Among 12 crystals that contain hafnium, we look for a mean nearest-neighbour distance of 1.883 Å. Anything within 0.020 Å will do. The mean nearest-neighbour distance comes from SevenNet-0 calculations in SevenNet, done for one candidate after another. Each candidate's mean atomic mass is known in advance. The table gives it:

| candidate | mean atomic mass (u) |
|---|---|
| Zr3HfCN3 (P3m1) | 63.27 |
| Hf8C3N3 (Cm) | 107.57 |
| ZrHfNb2O8 (C222) | 48.63 |
| HfSnPb2O6 (Amm2) | 80.76 |
| ZrHfNb2O8 (Cm) | 48.63 |
| HfSi3CN3 (P4mm) | 39.60 |
| Hf2GeSnO8 (Immm) | 56.36 |
| HfVCo2Si2 (Pmc2_1) | 67.24 |
| Hf5CuSn3 (P6_3/mcm) | 145.79 |
| HfVCoSi2 (I-4m2) | 68.91 |
| Zr4HfN5 (Immm) | 61.34 |
| ZrHfNb2O8 (P-4m2) | 48.63 |

Among crystals that contain hafnium, a higher mean atomic mass mostly goes with a larger mean nearest-neighbour distance. This guides our choice.

We start with HfVCoSi2. The result is 2.450 Å. Since the value exceeds the target, the next candidate should have a lower mean atomic mass. This is HfSi3CN3, at 39.60 u, which yields 1.877 Å. So this is the crystal that matches the target of 1.883 Å. The search ends.